Among 10 crystals of space group Imm2, one with a minimum direct gap of 2.231 eV to within 0.080 eV was sought. Candidates were calculated one at a time with LDA in Quantum ESPRESSO 7.5. For every crystal, the structure entering these calculations had first been relaxed with PBEsol. Each candidate's mean atomic mass, known before the search, is shown below.

| candidate | mean atomic mass (u) |
|---|---|
| Al2InAs3 | 65.59 |
| CaMgTi2O6 | 25.61 |
| Si2GeSnO8 | 31.29 |
| YScAlN3 | 33.81 |
| CaTi2PbO6 | 43.90 |
| AlGa2Sb3 | 88.62 |
| YScInN3 | 48.45 |
| AlIn2SbP2 | 73.39 |
| SrCaTi2O6 | 31.94 |
| YScGaN3 | 40.93 |

For crystals of space group Imm2, earlier results indicate that the minimum direct gap is mostly smaller where the mean atomic mass is higher. This relation was used to choose candidates.

Calculation starts with Si2GeSnO8, which gives 2.576 eV. The value lies above the target. The search therefore moves to YScGaN3, whose mean atomic mass of 40.93 u is higher, and obtains 1.530 eV. From a straight line through the two most recent results, the target corresponds to a mean atomic mass of roughly 34.47 u. The nearest remaining candidate, YScAlN3 (33.81 u), gives 1.007 eV. With YScAlN3, the result departs from the target instead of approaching it, so the mean atomic mass cannot be the only factor. Since the value is below the target, the next choice is SrCaTi2O6, whose mean atomic mass is lower at 31.94 u. The result is 2.252 eV. Hence this crystal is the one being looked for, and no further candidates need to be examined.